Calculations with PBEsol in VASP 6.6.1, done one candidate at a time, are used to find which of 15 films that contain tin has a surface energy of 1.31 J/m² within 0.04 J/m².

From earlier calculations, the mean nearest-neighbour distance of every candidate is already known:

```
candidate,crystal structure,film,mean nearest-neighbour distance (Å)
SiSnC(11-20),P3m1,5.5 Å,1.9851
GeSnTeSe(11-20),R3m,8.4 Å,2.6808
Hf3SnO8(001),Immm,3.4 Å,2.0327
MnCu2Sn(001),Cmcm,8.6 Å,2.6109
InAu2SnBi2(11-20),R3m,7.1 Å,2.8443
Ag3Sn(100),Pmmn,7.2 Å,2.9105
ZrSnS4(110),Imma,10.3 Å,2.4491
SnPb2Te2Se(100),Imm2,8.9 Å,2.8920
Sn2Sb2Te5(010),Cm,6.2 Å,2.8420
Sn2Pb3Te3Se2(010),Imm2,9.4 Å,2.9895
SnSe(110),rock salt,4.2 Å,2.7457
ZnSnP2(110),I-42d,6.0 Å,2.3798
SnO2(100),P4_2/mnm,9.5 Å,2.0389
Cu2AgSn(100),Pmn2_1,4.4 Å,2.6168
SnSiO4(100),P-42_1m,8.9 Å,1.7687
```

Within films that contain tin, earlier results link a larger mean nearest-neighbour distance to a lower surface energy in most cases, which guides the choice of candidates.

1. SnSe(110) comes first. Its surface energy is 0.24 J/m².
2. Since the result falls short of the target, SiSnC(11-20) follows, its mean nearest-neighbour distance being smaller at 1.9851 Å. The result is 1.36 J/m².
3. From a linear estimate the target lies near a mean nearest-neighbour distance of 2.0191 Å. Among the candidates left, Hf3SnO8(001) at 2.0327 Å is closest. It returns 2.17 J/m².
4. The result for Hf3SnO8(001) moved away from the target, against the rule of thumb, so the mean nearest-neighbour distance is not all that counts. With the result too high, Cu2AgSn(100) is chosen for its larger mean nearest-neighbour distance of 2.6168 Å. It returns 0.93 J/m².
5. Joining the two latest results by a straight line points to a mean nearest-neighbour distance of roughly 2.4378 Å. ZrSnS4(110), with 2.4491 Å, is nearest among those left and yields 0.38 J/m².
6. The rule of thumb fails for ZrSnS4(110), whose result moved away from the target. The search continues with this in mind, as mean nearest-neighbour distance is not all that matters. With the result too low, SnO2(100) is chosen for its smaller mean nearest-neighbour distance of 2.0389 Å. It returns 1.29 J/m².

That value meets the target of 1.31 J/m², so this crystal is the one looked for.